## Share of Cu replaced by Pd and the lattice parameter a of Nb2Al3Cu (P6_3/mmc)

We seek the share of Cu replaced by Pd at which Nb2Al3Cu (P6_3/mmc) has a lattice parameter a of 5.168 Å, within 0.001 Å. The answer comes from PET-OMat-S calculations in UPET. The available settings are 0, 8.33, 16.67 and 25 %. No others can be used.

At 16.67 %, the first run yields 5.175 Å. The value is too high. A single run gives no direction, so we try 8.33 %. The result is 5.168 Å. The value falls within the tolerance. The search took two runs in all.